### A target minimum direct gap among crystals of four elements

A minimum direct gap of 0.32 eV, to within 0.05 eV, is wanted from among 10 crystals of four elements. The minimum direct gap is worked out in VASP with r2SCAN+rVV10, one crystal at a time. Each candidate has a known mean nearest-neighbour distance from earlier calculations. They are as follows.

\begin{tabular}{lrr}
\hline
candidate & structure & mean nearest-neighbour distance (Å) \\
\hline
MgZrGe2O5 & P3m1 & 2.0208 \\
Mo2TeSe2S & P3m1 & 2.5271 \\
GeBi2Sb2I2 & R-3m & 3.0911 \\
ScAsTeSe2 & R3m & 2.7287 \\
K2Al2Sb2O7 & P-3m1 & 1.9484 \\
CdPbTeSe & P3m1 & 2.7699 \\
GeBiSbSe4 & R3m & 2.7986 \\
MgCdHgTe3 & P3m1 & 2.8076 \\
Sc2InBN4 & Cmmm & 2.0339 \\
ZnSnTeSe & P-6m2 & 2.6482 \\
\hline
\end{tabular}

In earlier results for crystals of four elements, the minimum direct gap was mostly smaller where the mean nearest-neighbour distance was larger. This rule, limited to crystals of four elements, informs the selection.

1. For GeBi2Sb2I2, the first candidate, the minimum direct gap is 0.18 eV.
2. Too low. The next candidate should have a smaller mean nearest-neighbour distance, so GeBiSbSe4 (2.7986 Å) is tried. It gives 0.35 eV.

That result meets the target of 0.32 eV, and the search stops after two runs.